# Finding the share of Zn replaced by Mg at which ZnO (zinc blende) attains a chosen density

The aim here is to find at which share of Zn replaced by Mg the density of ZnO (zinc blende) comes to 3.495 g/cm³, within 0.100 g/cm³. I answer this with PET-MAD-S 1.6 calculations in UPET 0.3.1. Calculations can be carried out only at the following settings: 0, 25, 50, 75 and 100 %.

The first run, at 25 %, gave 5.002 g/cm³. With the result above the target and no direction yet known, I tried 50 % next, which gave 4.276 g/cm³. A straight line through the last two runs reaches the target at about 77 %. The nearest available setting is 75 %, which gave 3.550 g/cm³. This is close enough to 3.495 g/cm³ to fall within the tolerance, so no further runs were needed.